Biaxial strain in the (001) plane as a means of setting the mean nearest-neighbour distance of ZnGa2S4 (I-4)

At which biaxial strain in the (001) plane does the mean nearest-neighbour distance of ZnGa2S4 (I-4) reach 2.294 Å, within 0.001 Å? This was determined by r2SCAN calculations in GPAW. Results can be obtained at -2, -1, 0, +1 and +2 %, but not at intermediate or further settings.

The first run, at 0 %, gives 2.301 Å. The result up to this point is too high. Given that stretching a crystal usually moves its atoms apart, the setting −1 % is taken next, and it gives 2.299 Å. The previous step approached the target without reaching it. A run further along, at −2 %, gives 2.295 Å. As this lies within the tolerance around the target value, 2.294 Å, the search stops here after three runs.

The complete set of runs, in the order in which they were made, is given in the following table.

| strain (%) | mean nearest-neighbour distance (Å) |
|---|---|
| 0 | 2.301 |
| −1 | 2.299 |
| −2 | 2.295 |